We search 14 films with (0001) faces for an ionisation energy of 6.559 eV, within 0.200 eV, running HSE06 in VASP for one candidate at a time. Before these calculations, the structures were relaxed with PBE.

For each candidate, the band gap from earlier calculations is listed here.

<table>
<tr><th>candidate</th><th>crystal structure</th><th>film</th><th>band gap (eV)</th></tr>
<tr><td>Cu3AgO2(0001)</td><td>R-3m</td><td>9.2 Å</td><td>2.099</td></tr>
<tr><td>AlP(0001)</td><td>R-3m</td><td>6.6 Å</td><td>2.982</td></tr>
<tr><td>MgO(0001)</td><td>P6_3/mmc</td><td>8.5 Å</td><td>4.778</td></tr>
<tr><td>GeO2(0001)</td><td>P3_221</td><td>7.7 Å</td><td>4.224</td></tr>
<tr><td>Te(0001)</td><td>P3_121</td><td>6.0 Å</td><td>0.725</td></tr>
<tr><td>Y2O3(0001)</td><td>R-3c</td><td>10.1 Å</td><td>3.372</td></tr>
<tr><td>Si3N4(0001)</td><td>P6_3/m</td><td>5.9 Å</td><td>3.571</td></tr>
<tr><td>Li3Bi(0001)</td><td>P6_3/mmc</td><td>8.5 Å</td><td>1.432</td></tr>
<tr><td>SiO2(0001)</td><td>P3_221</td><td>9.2 Å</td><td>5.234</td></tr>
<tr><td>Ge3Br(0001)</td><td>–</td><td>10 Å, H-capped, Br at the surface</td><td>0.604</td></tr>
<tr><td>Rh2O3(0001)</td><td>R-3c</td><td>7.0 Å</td><td>1.740</td></tr>
<tr><td>In2S3(0001)</td><td>R-3c</td><td>11.9 Å</td><td>1.744</td></tr>
<tr><td>Sn3N4(0001)</td><td>P6_3/m</td><td>6.9 Å</td><td>1.204</td></tr>
<tr><td>ScAl2N3(0001)</td><td>P-3m1</td><td>12.7 Å</td><td>3.557</td></tr>
</table>

The choice is guided by earlier results for films with (0001) faces, where a larger band gap mostly went along with a higher ionisation energy.

The first candidate is SiO2(0001), with an ionisation energy of 9.620 eV. The last value is too high. A smaller band gap points to Cu3AgO2(0001), at 2.099 eV, which gives 6.186 eV. The linear estimate from the last two results points to a band gap near 2.440 eV. The nearest remaining crystal is AlP(0001) (2.982 eV), which gives 6.082 eV. AlP(0001) does not follow the rule of thumb: its result lies further from the target. Other things besides the band gap matter, and the search continues. Because the result is too low, Y2O3(0001) is calculated next. Its band gap of 3.372 eV is larger, and it yields 4.501 eV. This step, to Y2O3(0001), went against the expected trend and away from the target. So the band gap is only part of the picture, and the search continues. Because the result is too low, MgO(0001) is calculated next. Its band gap of 4.778 eV is larger, and it yields 6.684 eV. That matches the target within the tolerance. This crystal is the one we were looking for.